The question addressed here is at which biaxial strain in the (0001) plane the density of ZrSe2 (R-3m) reaches 5.28 g/cm³, within 0.01 g/cm³, and it is answered by rev-vdW-DF2 calculations in Quantum ESPRESSO 7.5. Calculations are available only at -1.5, -0.75, 0, +0.75 and +1.5 %, so the answer can be given only in terms of these settings.

At +1.5 %, the initial run produces 5.17 g/cm³. The present value is too low. Given that stretching a crystal usually lowers its density, the appropriate step is towards +0.75 %, and the run at that setting returned 5.23 g/cm³.

A straight line through the last two runs reaches the target at about +0.13 %. The nearest available setting is 0 %, which gives 5.28 g/cm³. This falls within the tolerance around the target of 5.28 g/cm³, so the search closes after three runs.